The workflow calculates the density of states near the Fermi level of 13 films that contain tungsten, one at a time. It stops when a result lies within 0.02 states/eV per atom of 0.32 states/eV per atom. The calculations use PBEsol in GPAW 26.7.0.

The following table lists the mean nearest-neighbour distance of each candidate. These values come from earlier calculations.

```
candidate	crystal structure	film	mean nearest-neighbour distance (Å)
Hf3Nb2W5C5(11-20)	–	8 Å, Nb at the surface	2.0972
VWMo(001)	–	13 Å, Mo at the surface	2.5689
Ir3W(0001)	P6_3/mmc	8.8 Å	2.6303
WMoN2(100)	Imm2	7.1 Å	2.1053
ZrHf2WC4(010)	C2/m	8.0 Å	2.1434
TaWSi4(110)	–	9 Å, Ta at the surface	2.5797
W3Si4Ge2(001)	C2/m	9.0 Å	2.5421
W3Mo3Si2Ge4(10-10)	–	8 Å, Si at the surface	2.4918
TiW2Si2Ge(001)	–	12 Å, Ti at the surface	2.6050
WSiC2(11-20)	P6_3mc	6.2 Å	1.8874
Nb2WMo2(10-11)	R-3m	11.3 Å	2.6743
Nb2WMo3(010)	Cmm2	9.0 Å	2.6882
HfWTe8(100)	P422	13.0 Å	2.8292
```

For films that contain tungsten, earlier results show a trend. Where the mean nearest-neighbour distance is larger, the density of states near the Fermi level is mostly higher. The choice of candidates follows this trend. The search starts with W3Si4Ge2(001). The result is 0.53 states/eV per atom. Since the value is too high, the next crystal needs a smaller mean nearest-neighbour distance. ZrHf2WC4(010) has a mean nearest-neighbour distance of 2.1434 Å. Its calculated value is 0.31 states/eV per atom. The target of 0.32 states/eV per atom is met by this crystal. The search stops after two runs.